We look for the biaxial strain in the (0001) plane at which W3MoS8 (R3m) has a volume per atom of 16.727 Å³. A result within 0.030 Å³ of this counts as a match. All runs use SevenNet-l3i5+D3(BJ) in SevenNet. We cannot choose any setting we like here. The only ones we can run are -2.25, -1.5, -0.75 and 0 %.

To start, we run the calculation at 0 %. It gives 17.301 Å³. At this point the result is too high. Here a basic fact helps us: stretching a crystal usually gives it more volume. Following it, we choose -1.5 % for the next run and obtain 16.922 Å³. A linear estimate from the last two runs puts the target at about -2.27 %. The nearest setting we can use is -2.25 %, which gives 16.726 Å³. This is within the tolerance, so we stop. In total the search needed three runs.